Calculations with r2SCANh in VASP 6.6.1 are used to locate the pressure at which the minimum direct gap of TaAlO4 (P-4m2) reaches 4.29 eV to within 0.01 eV. The geometries were taken from a preceding relaxation with PBE. Runs are limited to 0, 4, 8, 12 and 16 GPa, and no intermediate settings are available.

A first calculation is made at 16 GPa and gives 4.43 eV. At the extreme setting used first, the value was too high. Settings on one side are therefore the only ones left, and 12 GPa was tried next. It gave 4.39 eV. The change was in the right direction but too small, so we move further to 8 GPa and obtain 4.35 eV. The direction was correct, but the step was not large enough, so a run at 0 GPa follows. It yields 4.24 eV. The last two results define a straight line that meets the target at about 3.6 GPa. At 4 GPa, the nearest setting available, the value is 4.29 eV. The target value is thus reached within the tolerance, and the search ends at this point.

A summary of these runs, in the order in which they were performed, is given in the following table.

| pressure (GPa) | minimum direct gap (eV) |
|---|---|
| 16 | 4.43 |
| 12 | 4.39 |
| 8 | 4.35 |
| 0 | 4.24 |
| 4 | 4.29 |